**Minimum direct gap among crystals of three elements**

The aim is to identify, among 13 crystals of three elements, a crystal whose minimum direct gap is 2.4 eV within 0.3 eV. Calculations with GLLB-SC in GPAW are performed on one candidate at a time. Structural relaxation preceded these calculations and was performed with r2SCAN.

The following table lists the candidates together with their mean atomic mass, which is already known.

```
candidate  structure  mean atomic mass (u)
Sc3InN4         Pmm2                    38
Si2Ge3Sn       I-4m2                    65
Sc3AlN4        P-43m                    27
K2HfF6         Fm-3m                    41
Rb3BrO         Pm-3m                    70
SiGe2Sn        I-42d                    73
SiGeO4          Fmmm                    27
ZnSiN2          R-3m                    30
HfSiC2           R3m                    58
CdPbSe2       P6_3mc                   119
GeSnTe2         R-3m                   112
Ga7BP8            Pm                    47
SiSn3O8         C2/m                    43
```

Prior results for crystals of three elements suggest that the minimum direct gap is mostly smaller where the mean atomic mass is higher, and the search makes use of this relation.

The first candidate is SiGe2Sn, and its minimum direct gap comes out at 0.8 eV.

The value lies below the target. The next candidate is therefore HfSiC2, with a lower mean atomic mass of 58 u, and its calculation yields 2.5 eV.

Accordingly, this is the crystal sought, and no further candidates need to be examined.